The density of TiB2 (P6/mmm) is to be brought to 6.62 g/cm³, within 0.20 g/cm³, by choosing the share of Ti replaced by Nb. Calculations use PBEsol in Quantum ESPRESSO. Only the settings 0, 33.3, 66.7 and 100 % are available for calculation.

A first calculation at 66.7 % gives 6.22 g/cm³.

The value lies too low. To find which way to go, the next run is at 33.3 %, and it gives 5.42 g/cm³.

The result moved away from the target. A run on the other side, at 100 %, gives 6.97 g/cm³.

The search stops at the neighbouring settings 66.7 % and 100 %. The target of 6.62 g/cm³ lies between the two results. Neither of them is within the tolerance. We report 100 % as the closest, with 6.97 g/cm³. A straight-line estimate between the two gives about 84 %.